Density of BP (wurtzite) as a function of biaxial strain in the (0001) plane

We search for the biaxial strain in the (0001) plane that brings the density of BP (wurtzite) to 2.920 g/cm³. The tolerance is 0.005 g/cm³. All runs use GFN1-xTB in tblite. The settings available for runs are -1, -0.5, 0, +0.5 and +1 %, and no others.

First run: at 0 %, the value is 2.895 g/cm³.

The value so far is too low. We know that stretching a crystal usually lowers its density. This points to -0.5 % as the next setting. It gives 2.921 g/cm³. The result lies within the tolerance. No further runs are needed.